The question is at which biaxial strain in the (0001) plane the band gap of GaIn3O6 (R3) reaches 0.930 eV, within 0.020 eV, and PBE calculations in Quantum ESPRESSO 7.5 are used to find it. Runs are only possible at 0, +1, +2 and +3 %, so the answer has to come from one of those settings.

A first calculation at 0 % comes out at 1.158 eV.
The first run used the setting at the very end of the range, and its result was too high, so the search continued with the settings on the only side left, beginning with +2 %. It gave 0.920 eV.
The result is within the tolerance, which ends the search after two runs.